# Locating a target volume per atom among crystals of space group I4mm that contain chlorine

Among 11 crystals of space group I4mm that contain chlorine, the one with a volume per atom of 31.70 Å³, within 0.80 Å³, was sought. The volume per atom was calculated for one candidate at a time at the PBE level with VASP.

The following table gives the known mean atomic mass for each candidate.

| candidate | mean atomic mass (u) |
|---|---|
| Sr4H4Br3Cl | 52.5 |
| Ba3SrCl4F4 | 59.8 |
| La3PrCl4O4 | 63.6 |
| In4Tl4IBr4Cl3 | 114.4 |
| In4Tl4I3Br4Cl | 125.8 |
| Cs2InBiBr5Cl | 102.5 |
| BaSr3Cl4F4 | 51.5 |
| BaCu2PCl | 66.2 |
| K2WBr5Cl | 77.4 |
| Cs2CdCl3F | 71.9 |
| Rb2HfI5Cl | 113.3 |

The choice of the next candidate was based on earlier results for crystals of space group I4mm that contain chlorine, according to which a higher mean atomic mass is mostly accompanied by a larger volume per atom.

For Ba3SrCl4F4, the first candidate, the volume per atom was calculated as 23.10 Å³. This result is too low, so a crystal with a higher mean atomic mass was chosen next: K2WBr5Cl, whose mean atomic mass is 77.4 u. It gave 31.99 Å³. Agreement within the tolerance was thereby obtained, and the search among the crystals was ended after two runs.